One at a time, candidates from 17 crystals that contain mercury are calculated with LDA in Quantum ESPRESSO, until one shows a density of 6.56 g/cm³ within 0.20 g/cm³. For each candidate, the mean atomic mass is already known:

| candidate | structure | mean atomic mass (u) |
|---|---|---|
| MgHgSe2 | P3m1 | 96 |
| HgTe | P3_121 | 164 |
| Hg2SeS | P3m1 | 128 |
| NiHg | CsCl type | 130 |
| CdHgS2 | R3m | 94 |
| Hg6Te3SeS2 | Cm | 144 |
| AlInHgSe4 | I-4 | 94 |
| HgSb3 | Cu3Au type | 141 |
| Hg2O | Pn-3m | 139 |
| CdHgTeS | P3m1 | 118 |
| HgSe | zinc blende | 140 |
| HgCdSe2 | P-4m2 | 118 |
| HgTe | wurtzite | 164 |
| Cu2HgSiTe4 | I-42m | 108 |
| Cd3HgS4 | P-43m | 83 |
| KHgAs3O6 | R3 | 51 |
| Hg6SeS5 | P3m1 | 120 |

For crystals that contain mercury, earlier results suggest that the density is mostly higher where the mean atomic mass is higher. The choice of candidates follows this trend.

1. The search starts with HgSb3, whose density comes out as 9.34 g/cm³.
2. Since the value is too high, the search turns to a lower mean atomic mass, choosing Cu2HgSiTe4 (108 u). It gives 6.73 g/cm³.

That matches the target of 6.56 g/cm³, and the search stops with this crystal.